The aim is to find the pressure that brings the volume per atom of Ga4SbN3 (P3m1) to 15.31 Å³ within 0.04 Å³. We calculate this with GFN1-xTB in tblite. We compute this quantity only at 0, 0.5, 1 and 2 GPa.

Starting at 0 GPa, we obtain a value of 15.94 Å³. The value so far is too high. Since pressure lowers the volume per atom, the next run uses 0.5 GPa, which gives 15.63 Å³.

A straight line through the last two runs reaches the target at about 1.02 GPa. The nearest available setting, 1 GPa, gives 15.30 Å³. With this value inside the tolerance around the target of 15.31 Å³, the search concludes.